We want to find the pressure at which TaVO5 (P2/m) has a lattice parameter b of 3.61 Å, within 0.01 Å. The runs are done with PBEsol in VASP. Keep in mind that calculations are available only at 0, 2.5, 5 and 10 GPa, so the answer has to be one of these settings.

We start at 0 GPa and obtain 3.68 Å. So far the result is too high. Recall that pressure usually shortens the lattice parameters. Following that, we try 5 GPa next and obtain 3.61 Å. That is close enough to the target of 3.61 Å, and the search ends after two runs.